Target minimum direct gap among crystals that contain lithium

Using PBEsol in CP2K, I calculate the minimum direct gap of 16 crystals that contain lithium one at a time until one gives 2.506 eV within 0.100 eV. For each candidate, the formation energy is available from earlier calculations:

| candidate | structure | formation energy (eV/atom) |
|---|---|---|
| Li3Cl2F | I4/mmm | -2.173 |
| LiSbS2 | R3m | -0.552 |
| KLi2Sb | Heusler | -0.495 |
| CsLiTa2O6 | R3m | -2.639 |
| Li12Ga4SO11 | Amm2 | -1.732 |
| LiZnAs | half-Heusler | -0.471 |
| Li2MoGeO6 | R-3 | -1.940 |
| LiInTe2 | I-42d | -0.559 |
| KLiSe | P4/nmm | -1.208 |
| LiScO2 | P4_12_12 | -2.922 |
| Li2TaNbO6 | R3 | -2.737 |
| LiInO2 | P4_12_12 | -1.670 |
| Li2ZnSiSe2S2 | C2 | -0.903 |
| LiZnPS4 | I-4 | -0.693 |
| KLiBi2O6 | R32 | -1.071 |
| Li3Ag5O4 | C2/m | -0.696 |

In earlier results for crystals that contain lithium, the minimum direct gap mostly falls as the formation energy rises, so a higher formation energy points to a smaller minimum direct gap. I picked candidates on that basis. My first calculation is for Li3Ag5O4 and gives 0.659 eV. That is too low, so I take a crystal with a lower formation energy next: Li12Ga4SO11, with -1.732 eV/atom. It gives 1.825 eV. The last two results, joined by a straight line, suggest a formation energy of about -2.337 eV/atom. I take Li3Cl2F (-2.173 eV/atom) as the nearest candidate left and get 6.138 eV. That is too high, so I take a crystal with a higher formation energy next: Li2MoGeO6, with -1.940 eV/atom. It gives 2.561 eV. This is the crystal I was looking for.